Ge2Pb3Te5 (R-3m): finding the biaxial strain in the (10-10) plane that gives the wanted volume per atom

Here the goal is a volume per atom of 31.89 Å³ for Ge2Pb3Te5 (R-3m), within 0.07 Å³, and the setting to vary is biaxial strain in the (10-10) plane. All runs use PET-OMat-S in UPET. Settings other than -2, -1, 0, +1 and +2 % could not be run, so only those values are covered.

A first run at -2 % yields 31.27 Å³. Here the physics helps: stretching a crystal usually gives it more volume. With the current value too low, the search moves to 0 %, giving 31.92 Å³. That matches 31.89 Å³ within tolerance, so the search is done.